Using MACE-MPA-0 in MACE, we calculate the shear modulus of 10 crystals of space group Imm2 one at a time until one reaches 17 GPa, within 4 GPa.

We already know the volume per atom of each candidate from previous calculations. The values are as follows.

```
candidate    volume per atom (Å³)
Al2In3As5                  26.935
MgZn2TeS2                  24.303
FeCoNi                     11.267
HfTi2TaO8                  11.617
ZrHf4C2N3                  12.071
Ta2NbCo12Mo                12.050
TaSi4C5                    11.303
GaB2P3                     13.976
In3BiAsP                   31.681
TaVN2                       9.965
```

Earlier results for crystals of space group Imm2 show that those with a larger volume per atom mostly have a lower shear modulus. We use this to guide the choice. First we calculate ZrHf4C2N3, which gives a shear modulus of 174 GPa. Since the value lies above the target, we move to a larger volume per atom and take In3BiAsP, at 31.681 Å³. It yields 16 GPa. This crystal meets the requirement, and we end the search.